For LiTi8O13 (R-3), I searched for the pressure that gives a lattice parameter c of 14.069 Å, within 0.020 Å. The runs used CHGNet 0.3.0 in the chgnet package. The settings available to me are 0, 2, 4 and 8 GPa, and nothing in between.

I started at 0 GPa. That gives 14.133 Å. Right now the value is too high. Since pressure usually shortens the lattice parameters, I moved to 4 GPa. The value there is 13.998 Å. Drawing a straight line through the last two points puts the target near 1.9 GPa. The nearest setting I can use is 2 GPa. It gives 14.065 Å. That is close enough to the target of 14.069 Å, and I stopped there.